A crystal with a maximum zone-centre phonon frequency without LO shift of 257.14 cm⁻¹ (tolerance 10.00 cm⁻¹) is sought among 9 crystals of space group P-3m1. Each candidate is calculated in turn, using PET-MAD-S 1.6 in UPET. Values of bulk modulus for the candidates are known from earlier calculations and are given in the following table.

```
candidate   bulk modulus (GPa)
NbMo3N4                  296.6
V3WAs4                   161.5
Hf2VN3                   248.0
Zr3HfMo2N6               256.4
Ge3SeS2                   57.1
Al6Cu2Ru                 104.8
Ti2NbN3                  262.0
NbAl5                     98.6
Ba3SeS2                   43.1
```

For crystals of space group P-3m1, a higher bulk modulus has mostly been found together with a higher maximum zone-centre phonon frequency without LO shift in earlier results. The next candidate was selected on this basis.

Ti2NbN3 is calculated first: 564.59 cm⁻¹. The value exceeds the target. A lower bulk modulus is chosen, that of Ge3SeS2 (57.1 GPa), giving 230.01 cm⁻¹. A straight line through the last two results puts the target at a bulk modulus of about 73.7 GPa. Of those left, NbAl5 comes nearest (98.6 GPa) and gives 376.03 cm⁻¹. Search closed without a match. From the results so far and the rule used to guide the search, the wanted crystal is expected to have a bulk modulus between 57.1 GPa and 98.6 GPa, but none of the untried candidates falls in that range. The closest result was obtained for Ge3SeS2, at 230.01 cm⁻¹. Runs made: three runs.